The goal is to find, among 12 crystals of space group R3m, a crystal whose longitudinal speed of sound is 3.49 km/s to within 0.10 km/s. The longitudinal speed of sound was computed with SevenNet-l3i5 in SevenNet, candidate by candidate.

These are the volume per atom values from earlier calculations, one per candidate:

| candidate | volume per atom (Å³) |
|---|---|
| ZrHf2SnS8 | 21.07 |
| TaNb2Co7Mo3 | 13.20 |
| Al2Cu2Rh | 13.81 |
| ZrSnSe3 | 30.84 |
| Hf4TiCN4 | 11.49 |
| In7As3P4 | 27.77 |
| MgPbSeS | 24.05 |
| ZrVWC2 | 12.49 |
| TiTa3NbC5 | 11.09 |
| Al2GaInSb4 | 31.65 |
| Zn3Cu2O5 | 12.13 |
| MnGaInO4 | 12.63 |

What helps here is that, in earlier results for crystals of space group R3m, a larger volume per atom has mostly come with a lower longitudinal speed of sound. So the volume per atom can guide which one to check.

The first calculation is for ZrHf2SnS8. It gives 4.18 km/s. Since the result is above the target, I picked a crystal with a larger volume per atom, In7As3P4 with 27.77 Å³, and got 4.27 km/s. In7As3P4 went in the opposite direction to what the volume per atom suggested, so the volume per atom is only a rough guide. Since the result is above the target, I picked a crystal with a larger volume per atom, Al2GaInSb4 with 31.65 Å³, and got 3.51 km/s. This one meets the target of 3.49 km/s, so the search ends here after three runs.